## Picking one of the crystals that contain zirconium by its formation energy

The goal is a formation energy of −1.82 eV/atom, within 0.10 eV/atom. The candidates are 15 crystals that contain zirconium. We compute them one by one using TPSS in VASP. The table below lists the mean nearest-neighbour distance for each candidate. These values come from earlier calculations.

```json
[
  {"candidate": "Ca2ZrPbO6", "structure": "P4/mmm", "mean nearest-neighbour distance (Å)": 2.2453},
  {"candidate": "ZrTiIrMo", "structure": "F-43m", "mean nearest-neighbour distance (Å)": 2.7730},
  {"candidate": "ZrHfC2", "structure": "P4/mmm", "mean nearest-neighbour distance (Å)": 2.3375},
  {"candidate": "ZrNb2VN4", "structure": "P3m1", "mean nearest-neighbour distance (Å)": 2.1852},
  {"candidate": "ZrN", "structure": "rock salt", "mean nearest-neighbour distance (Å)": 2.2959},
  {"candidate": "SrZrO3", "structure": "R-3c", "mean nearest-neighbour distance (Å)": 2.1895},
  {"candidate": "Zr2Cd", "structure": "I4/mmm", "mean nearest-neighbour distance (Å)": 3.0692},
  {"candidate": "ZrHf3N2", "structure": "Amm2", "mean nearest-neighbour distance (Å)": 2.2306},
  {"candidate": "Sr2ZrHfO6", "structure": "I4/m", "mean nearest-neighbour distance (Å)": 2.1901},
  {"candidate": "Sr2ZrTiO6", "structure": "P4/mmm", "mean nearest-neighbour distance (Å)": 2.1598},
  {"candidate": "Zr2TiN3", "structure": "P-3m1", "mean nearest-neighbour distance (Å)": 2.2265},
  {"candidate": "ZrHf2AsC", "structure": "R3m", "mean nearest-neighbour distance (Å)": 2.4658},
  {"candidate": "ZrHfTi6O16", "structure": "Pmmm", "mean nearest-neighbour distance (Å)": 1.9760},
  {"candidate": "SrZrO3", "structure": "cubic perovskite", "mean nearest-neighbour distance (Å)": 2.2546},
  {"candidate": "ZrGeO4", "structure": "Cmmm", "mean nearest-neighbour distance (Å)": 1.9623}
]
```

Here is a rule of thumb for crystals that contain zirconium. When the mean nearest-neighbour distance is larger, the formation energy is mostly higher, too. Earlier results support this, and we use it to choose.

We calculate Ca2ZrPbO6 first and get −2.37 eV/atom.

We fell short. So we pick ZrHfC2, which has a larger mean nearest-neighbour distance of 2.3375 Å. The result is −1.08 eV/atom.

Use the last two results for a linear estimate. It gives a mean nearest-neighbour distance near 2.2846 Å. The best match left is ZrN, at 2.2959 Å, which gives −1.86 eV/atom.

This meets −1.82 eV/atom within the tolerance. So the search has found its crystal.